## Workflow record: mean nearest-neighbour distance of TiNiSi (half-Heusler) controlled by strain along [001] under uniaxial stress

The question was which strain along [001] under uniaxial stress gave TiNiSi (half-Heusler) a mean nearest-neighbour distance of 2.3971 Å, within 0.0006 Å. It was answered with calculations using PBEsol in VASP 6.6.1. The set of settings at which runs could be made was restricted to -1.2, 0, +1.2 and +2.4 %.

The search began at 0 %, which gave 2.3881 Å.

The run left the value too low. As stretching a crystal usually moves its atoms apart, the setting was moved to +2.4 %, and the result was 2.3971 Å.

The tolerance was met at this point, and the search ended.